## Finding the biaxial strain in the (010) plane that gives WMoSi2Ge2 (Cm) a set mean nearest-neighbour distance

We want the biaxial strain in the (010) plane at which the mean nearest-neighbour distance of WMoSi2Ge2 (Cm) reaches 2.598 Å, within 0.003 Å. SevenNet-l3i5 calculations in SevenNet answer this. We can run the calculation only at -3, -2, -1 and 0 %.

At 0 % the calculation gives 2.649 Å. Here stretching a crystal usually moves its atoms apart. Our result is too high, so -2 % is the sensible next step. It yields 2.619 Å. We draw a straight line through the last two results. It hits the target near -3.4 %. We run at -3 %, the closest setting, and get 2.596 Å. This lies within the tolerance of the target, so the search ends.